This entry searches 11 crystals that contain lead for an effective electron mass of 0.218 mₑ, within 0.030 mₑ. Each candidate is calculated in turn with optB88-vdW in SIESTA. All calculations start from structures that had been relaxed with PBE. Earlier calculations give the minimum direct gap of each candidate. They are listed below.

\begin{tabular}{lr}
\hline
candidate & minimum direct gap (eV) \\
\hline
PbZrO3 (cubic perovskite) & 2.5 \\
SrZr2PbO6 (I4mm) & 3.4 \\
SrSn2PbO6 (I4mm) & 0.6 \\
ScTaPb2O6 (Fm-3m) & 2.6 \\
WMoPb2O8 (I-4) & 3.0 \\
NaPb2IO6 (Fm-3m) & 2.4 \\
LiPb2IO6 (Fm-3m) & 2.0 \\
SnPbO3 (cubic perovskite) & 1.6 \\
KPb2IO6 (Fm-3m) & 2.2 \\
SrHf2PbO6 (I4mm) & 3.6 \\
RbPb2IO6 (Fm-3m) & 1.9 \\
\hline
\end{tabular}

For crystals that contain lead, the minimum direct gap and the effective electron mass mostly rise together. Earlier results show this. The choice of the next candidate follows it. WMoPb2O8 is calculated first. It gives 1.118 mₑ. This is too high. A crystal with a smaller minimum direct gap is next: SnPbO3, with 1.6 eV. It gives 0.201 mₑ. This crystal is the one sought. The search ends.